# Adjusting the biaxial strain in the (001) plane to reach a required Debye temperature of Al2AsP (P-4m2)

A Debye temperature of 439.88 K, within 0.50 K, is targeted for Al2AsP (P-4m2) by varying the biaxial strain in the (001) plane. All runs were made in Quantum ESPRESSO 7.5 with PBEsol. Calculations can be carried out at 0, +1.5, +3 and +4.5 % only.

The first run, at 0 %, gives 443.88 K. +1.5 % was taken next, giving 442.76 K. This follows because the first run, made at an extreme setting, was too high, so only settings on one side were left.

From a straight line through the two most recent results, the target should be met near +5.4 %. The run was made at +4.5 %, the nearest possible setting, giving 434.56 K. The linear estimate based on the last two points is about +2.6 %. Since +3 % is the nearest setting that can be used, it was run next and yields 439.55 K. The target of 439.88 K is thus met within tolerance, and the search stops here.